## HfSiC2 (P-4m2): solving for the biaxial strain in the (001) plane at a wanted elastic constant C11

For HfSiC2 (P-4m2), I searched for the biaxial strain in the (001) plane that gives an elastic constant C11 of 338.41 GPa within 2.00 GPa, using PBEsol in Quantum ESPRESSO. The setting can only take the values -0.75, 0, +0.75 and +1.5 %.

Starting at 0 % gives 324.70 GPa.

That is too low, and one run does not show which direction helps, so I ran +1.5 % as well: 297.67 GPa.

From a linear estimate the target lies at about -0.76 %, so next is -0.75 %, the closest available. It gives 338.92 GPa.

The target was 338.41 GPa, and this result is within the tolerance, which ends the search.

The table below lists every run from this procedure in the order it was carried out.

| strain (%) | C11 (GPa) |
|---|---|
| 0 | 324.70 |
| 1.5 | 297.67 |
| -0.75 | 338.92 |